The strain along [110] under uniaxial stress that brings the mean nearest-neighbour distance of Ba2ZrTiO6 (P4/mmm) to 2.197 Å ± 0.001 Å is sought, using PBE in VASP 6.6.1. The answer must come from runs at -2, -1, 0, +1 and +2 %, since these are the only settings that can be computed.

Starting at 0 % gives 2.200 Å. The value is too high. Since stretching a crystal usually moves its atoms apart, the next run uses −2 %, which gives 2.194 Å. The last two runs, joined by a straight line, meet the target at roughly −1.0 %. The next run is at −1 %: 2.197 Å. The search ends at −1 %: 2.197 Å meets 2.197 Å, after three runs.